**Li7TaO6 (R3) with the strain along [0001] under uniaxial stress varied to match a required volume per atom**

The exercise asked at which strain along [0001] under uniaxial stress the volume per atom of Li7TaO6 (R3) reached 9.21 Å³, within 0.01 Å³. Calculations with PET-MAD-S 1.6 in UPET 0.3.1 were used to answer it. Only 0, +1.5, +3 and +4.5 % were open to calculation, so the answer had to be chosen from among these values.

Starting at 0 %, we found 9.15 Å³.

The result so far was too low. Since stretching a crystal usually gives it more volume, the next run used +3 %, which gave 9.27 Å³.

From the last two runs, a linear estimate put the target at about +1.5 %. The nearest setting we could use was +1.5 %. It gave 9.21 Å³.

The value was within the tolerance of the target, which ended the search.